We ask at which pressure the lattice parameter b of BaSrZrHfO6 (P2/m) reaches 4.1647 Å, within 0.0030 Å, and answer this with PBE calculations in the unnamed plane-wave code. Runs are available at 0, 2, 4, 6 and 8 GPa and at no other settings.

A first run at 0 GPa returns 4.2055 Å.

The value so far is too high. Since pressure usually shortens the lattice parameters, the next run moved to 2 GPa, which gave 4.1914 Å.

A straight line through the last two runs reaches the target at about 5.8 GPa. The nearest available setting is 6 GPa, which gives 4.1661 Å.

That result lies within the tolerance, and no further runs were needed. The search took three runs in total.